Selecting from crystals of space group P-3m1 by formation energy

The aim is to find, among 10 crystals of space group P-3m1, a crystal whose formation energy is within 0.0300 eV/atom of -0.9868 eV/atom. Each candidate is calculated in turn with rev-vdW-DF2 in VASP 6.6.1.

Previously calculated mean nearest-neighbour distances of the candidates are given in the table below.

```
candidate   mean nearest-neighbour distance (Å)
MgH2O2                                     1.20
TiTaSe4                                    2.58
ReWTe4                                     2.72
Ge2Bi2O5                                   2.34
TiReS4                                     2.41
TiTaTe4                                    2.78
In2Ge2S5                                   2.62
ZnCdTe2                                    2.77
ZrSn3Se4S4                                 2.65
GeSb4Te7                                   3.03
```

Previous results for crystals of space group P-3m1 link a larger mean nearest-neighbour distance mostly to a higher formation energy, and the choice is based on this.

1. ZrSn3Se4S4 comes first and gives -0.7115 eV/atom.
2. Too high. The next candidate has a smaller mean nearest-neighbour distance: Ge2Bi2O5, at 2.34 Å, gives -0.9735 eV/atom.

This is the crystal sought, and the search ends.